Goal: find the biaxial strain in the plane normal to [001] at which CdTe (wurtzite) has a volume per atom of 34.0 Å³, give or take 0.1 Å³. Method: r2SCAN in the unnamed code. Calculations were possible at -4.7, -3.87, -2.88, 0 and +1.82 %, and at no other settings.

Starting point 0 %, result 35.3 Å³. Stretching a crystal usually gives it more volume. Given that the value is too high, -3.87 % is the sensible next setting, and it gives 33.6 Å³.

A straight line through the last two runs reaches the target at about -2.96 %. The nearest available setting is -2.88 %, which gives 34.0 Å³. That is within the tolerance, so the search stops here.